Here we search for the biaxial strain in the (001) plane that gives ScAlN2 (P-4m2) a bulk modulus of 165 GPa, with a tolerance of 1 GPa, by running PBEsol calculations in Quantum ESPRESSO. Runs are available at -1, 0, +1 and +2 % and at no other settings.

Our starting point is 0 %, which gives 169 GPa. We are above the target, so we need a second point to see the trend. At +1 % we get 165 GPa. This is within the tolerance of the target, so the search ends here after two runs.